To find which of 13 crystals of space group P-3m1 that contain sulfur reached an elastic constant C13 of 18.54 GPa, within 2.00 GPa, candidates were calculated singly with LDA in CP2K. Earlier calculations had already given the formation energy of each candidate, as listed below.

```
candidate  formation energy (eV/atom)
SnSeS                         -0.4000
ZrSeS                         -1.5767
ZrTiSe2S2                     -1.4675
CdPb2Te2S                     -0.4037
Al2Ge2S5                      -0.7886
In2SeS                        -0.5577
ZrTiS4                        -1.6262
Sn6SeS5                       -0.4679
SnPb2Te2S                     -0.3918
Pb6SeS5                       -0.5984
ZnPb2Te2S                     -0.3585
Ga2SeS                        -0.6579
Al2SeS                        -0.8450
```

Previous calculations on crystals of space group P-3m1 that contain sulfur had shown a tendency for the elastic constant C13 to be higher when the formation energy was higher. That tendency guided which candidate came next.

The first candidate was SnPb2Te2S, with an elastic constant C13 of 40.34 GPa. The value was too high, pointing to a lower formation energy. The next candidate, Al2Ge2S5 with -0.7886 eV/atom, gave 23.71 GPa. Joining the last two results with a straight line suggested a formation energy near -0.9120 eV/atom. Al2SeS, at -0.8450 eV/atom, was the nearest remaining choice and gave 10.72 GPa. That was where the search stopped. Both the earlier results and the guiding rule pointed to a formation energy between -0.8450 eV/atom and -0.7886 eV/atom, but none of the remaining candidates sat in that window. Al2Ge2S5 had come closest, at 23.71 GPa.